For SiGe5N8 (Pm), the biaxial strain in the (001) plane giving a volume per atom of 12.527 Å³ within 0.030 Å³ is located with PBEsol calculations in GPAW. Only -2.4, -1.2, 0, +1.2 and +2.4 % are supported as settings for new runs.

The first run, at 0 %, gives 12.203 Å³. It is known that stretching a crystal usually gives it more volume. With the current value too low, +2.4 % was therefore chosen next, and 12.534 Å³ was obtained. This result lies within the tolerance of the target value, so no further runs were made. An exact 12.527 Å³ would correspond to about +2.35 %, as interpolated between the runs.